This memo covers a search through 10 crystals that contain carbon for a mean nearest-neighbour distance of 1.91 Å, with a tolerance of 0.02 Å. I run r2SCAN calculations in VASP on one candidate at a time. The mean atomic mass is already known for every candidate and is listed below.

```
candidate,structure,mean atomic mass (u)
TiSi2C3,P3m1,23
Ca3MgC4N8,R-3m,19
TiCrAlC,P-3m1,35
ZrVSiC,R3m,46
TaW3C2N2,Cm,98
HfTaWC,P-6m2,139
ZrSi4C5,R3m,26
GeSnPbC,Pmm2,103
Nb2SnC,P6_3/mmc,79
Y2H2C,I-4m2,38
```

Among crystals that contain carbon, a higher mean atomic mass has mostly gone with a larger mean nearest-neighbour distance in earlier results, so I chose the next candidate on that basis.

The first calculation, for Ca3MgC4N8, gives a mean nearest-neighbour distance of 1.51 Å. That is too low, so the next candidate should have a higher mean atomic mass. I chose Nb2SnC, whose mean atomic mass is 79 u. It gives 2.40 Å. Linear estimate from the last two results: a mean atomic mass of about 46 u. Nearest remaining candidate: ZrVSiC, with 46 u. Result: 2.26 Å. Since the result is above the target, I picked a crystal with a lower mean atomic mass: ZrSi4C5, at 26 u. It gives 1.92 Å. ZrSi4C5 reaches 1.92 Å, close enough to 1.91 Å, and ends the search.